Here the question is which of 11 crystals of two elements reaches a band gap of 0.9 eV, within 0.1 eV. We answer it by calculating one candidate after another with r2SCAN+rVV10 in the unnamed plane-wave code.

The table below collects the shortest interatomic distance of every candidate, taken from earlier calculations.

| candidate | shortest distance (Å) |
|---|---|
| CoCl2 (R-3m) | 2.428 |
| CoBr2 (CdI2 type) | 2.578 |
| SnS2 (CdI2 type) | 2.571 |
| SiO2 (CdI2 type) | 1.787 |
| Sr2C (P-3m1) | 2.724 |
| CdI2 (CdI2 type) | 2.995 |
| CrCl3 (R-3) | 2.345 |
| CeO2 (CdI2 type) | 2.263 |
| ZrSe2 (CdI2 type) | 2.692 |
| HgI2 (2H-MoS2 type) | 3.064 |
| NiI2 (R-3m) | 2.737 |

For crystals of two elements, earlier results link a larger shortest interatomic distance to a smaller band gap in most cases, and the search relies on this link.

We begin with CoCl2 and obtain 1.5 eV. To bring the result down, the next candidate is SnS2, whose shortest interatomic distance of 2.571 Å is larger. It gives 1.8 eV. For SnS2, the value moves the wrong way despite its shortest interatomic distance, which shows the limits of the rule of thumb. The search continues. To bring the result down, the next candidate is NiI2, whose shortest interatomic distance of 2.737 Å is larger. It gives 0.9 eV. The search therefore ends with this crystal, after three runs.